The aim here is to find the strain along [0001] under uniaxial stress for which Nb4SiC3 (P6_3/mmc) has a volume per atom of 12.751 Å³, to within 0.007 Å³. Calculations were carried out with SevenNet at the SevenNet-0 level. Runs are available at -3, -2, -1 and 0 % and at no other settings.

A calculation at 0 % gives a value of 12.803 Å³. Given that stretching a crystal usually gives it more volume, and that the value found so far is too high, the search continues at −1 %. The result there is 12.769 Å³. The previous step fell short of the target while moving the right way. The next setting, −3 %, gives 12.703 Å³. A straight line through the last two runs reaches the target at about −1.5 %. The nearest available setting is −2 %, which gives 12.734 Å³. Settings −2 % and −1 % are adjacent among those available, and the target of 12.751 Å³ lies between their results, yet neither result falls within the tolerance. The closer of the two is −2 %, with 12.734 Å³. A linear interpolation between the two results reaches the target at about −1.5 %.